Among 16 crystals that contain aluminium, the search looks for one with a mean nearest-neighbour distance of 1.9094 Å, within 0.0300 Å. Each candidate is calculated separately with PBEsol in VASP. The known mean atomic mass of the candidates is as follows.

| candidate | structure | mean atomic mass (u) |
|---|---|---|
| NbAlRu2 | Heusler | 81 |
| AlSbN2 | Pmc2_1 | 44 |
| Al3GaIn2N6 | Cm | 39 |
| Al5CoAg | Cm | 43 |
| Lu2AlGaO6 | C2/m | 54 |
| Al2GaInSb3As | Pm | 85 |
| Al2In5As6N | Imm2 | 78 |
| AlIn4As4N | Cm | 80 |
| Mn6AlGa | P4/mmm | 53 |
| Li2AlGaTe4 | I-4 | 78 |
| AlGa7As6P2 | Cm | 64 |
| LiAlO2 | I4_1/amd | 16 |
| GaAl3As4 | P-43m | 56 |
| CsAlF4 | P4/mmm | 39 |
| AlGa2InAs4 | P-4m2 | 73 |
| AlGa3P4 | P3m1 | 45 |

The choice of candidate follows a trend from earlier results for crystals that contain aluminium: where the mean atomic mass is higher, the mean nearest-neighbour distance is mostly larger as well.

For Lu2AlGaO6, the first candidate, the result is 1.9698 Å. Since the value is above the target, a crystal with a lower mean atomic mass is chosen next. This is Mn6AlGa, at 53 u, and it gives 2.4457 Å. The result for Mn6AlGa moved away from the target, against the rule of thumb, so mean atomic mass is not all that counts. The search continues. With the value too high, LiAlO2 follows, with a lower mean atomic mass of 16 u. It yields 1.9002 Å. This crystal is the one that was looked for, and the search ends after three runs.